PET-OMAD-S calculations in UPET 0.3.1 are used to find the biaxial strain in the (001) plane at which the density of Hg2SeS (Cm) equals 7.913 g/cm³ to within 0.010 g/cm³. Runs are available at -1.2, 0, +1.2 and +2.4 % and at no other settings.

A first calculation at 0 % returns 7.872 g/cm³. The value obtained so far is too low. Since stretching a crystal usually lowers its density, the next run uses −1.2 %, which gives 7.942 g/cm³. The search ends without a match. The target of 7.913 g/cm³ falls between the results of −1.2 % and 0 %, which are adjacent among the available settings, yet neither comes within the tolerance. Of the two, −1.2 % is closer, at 7.942 g/cm³, and linear interpolation puts the target near −0.7 %.